### Finding the biaxial strain in the (010) plane that sets the mean nearest-neighbour distance of Cd3HgTe4 (Cm)

Which biaxial strain in the (010) plane gives Cd3HgTe4 (Cm) a mean nearest-neighbour distance of 2.808 Å, within 0.001 Å? Runs with PET-OMAD-S in UPET 0.3.1 are used to find it. Runs are available only at -1.5, -1, -0.5 and 0 %.

Run one is at 0 % and gives 2.813 Å. The last result was too high. The next setting was chosen on the side indicated by a known effect. That effect is that stretching a crystal usually moves its atoms apart. With -0.5 %, the value is 2.808 Å. The search finished after two runs. The last result is within the tolerance.